We want the strain along [1-100] under uniaxial stress at which SnS2 (CdI2 type) has a mean nearest-neighbour distance of 2.561 Å, give or take 0.001 Å. I used PBE+D3(BJ) in GPAW to find it. Any run would have to use one of -2.25, -1.5, -0.75 and 0 %.

Starting at 0 %, I got 2.580 Å. The current value is too high. The relevant fact here is that stretching a crystal usually moves its atoms apart. Following it, the next setting is -1.5 %. That run gives 2.561 Å. That is within the tolerance, so the search stops here.